The aim is to identify the biaxial strain in the (0001) plane for which AlInCdO4 (R3m) exhibits a volume per atom of 12.508 Å³ within 0.020 Å³. The calculations employ LAK as implemented in VASP 6.6.1. The available runs are restricted to settings of -0.75, 0, +0.75 and +1.5 %.

At +1.5 %, the first result is 12.825 Å³. The current value is too high. As stretching a crystal usually gives it more volume, the appropriate next setting is +0.75 %, for which the calculation returned 12.715 Å³. From a linear estimate through the last two points, the target is expected near −0.66 %. We therefore run at −0.75 %, the closest available setting, and obtain 12.495 Å³. With this result inside the tolerance, the search is complete after three runs in total.